**Tuning the lattice parameter c of SiC (wurtzite) by changing the pressure**

Using PBE in VASP 6.6.1, we will search for the pressure at which the lattice parameter c of SiC (wurtzite) comes to 5.027 Å, allowing a deviation of 0.002 Å. Keep in mind that runs can only be done at the following settings: 0, 1.5, 3 and 6 GPa.

Our first try is at 0 GPa, and it gives 5.073 Å.

So far the value is too high. Since pressure usually shortens the lattice parameters, the next setting should lie on the side this points to, so we try 3 GPa. It gives 5.049 Å.

A straight line through the last two runs reaches the target at about 5.8 GPa. The nearest available setting is 6 GPa, which gives 5.027 Å.

We are now within the tolerance, which ends the search after three runs.